Which share of Sr replaced by Ca brings the lattice parameter c of Sr (fcc) to 9.995 Å, within 0.040 Å, can be answered with PET-OMAD-S calculations in UPET 0.3.1, and that is what was done here. The choice is restricted to 0, 33.3, 66.7, 83.3 and 100 %, since those are the only settings at which runs can be made.

Starting at 66.7 %, the calculation yields 9.703 Å.

The result lies below the target, and a second run at 0 % is needed to see which way the value moves. It comes out at 10.261 Å.

From a straight line through the last two runs, the target should be met at around 32 %. The closest setting is 33.3 %, and it gives 9.976 Å.

The result is within the tolerance, which ends the search after three runs.